We looked for a crystal with a band gap of 0.494 eV, within 0.100 eV, among 8 crystals of two elements. Each candidate was calculated in turn with PBEsol+D3 in GPAW. Relaxation of the crystal structures had been carried out earlier, with HSE06.

The table below lists the mean atomic mass of the candidates, which was known before the search began.

```
candidate  structure  mean atomic mass (u)
In2O3           R-3c                    56
Li2O            Pnma                    10
GeO2          P3_121                    35
Sn3N4         P6_3/m                    59
SnS2           Fd-3m                    61
Cu2O           Pn-3m                    48
ZnO        rock salt                    41
Si3N4         P6_3/m                    20
```

In choosing among the candidates, use was made of earlier results for crystals of two elements: those with a higher mean atomic mass had mostly shown a smaller band gap.

The first candidate was Sn3N4, whose band gap came out at 0.187 eV. As the value was below the target, Cu2O was calculated next, having a lower mean atomic mass, 48 u. It gave 0.465 eV. This result met the target of 0.494 eV within the tolerance, so the crystal sought had been identified after two runs.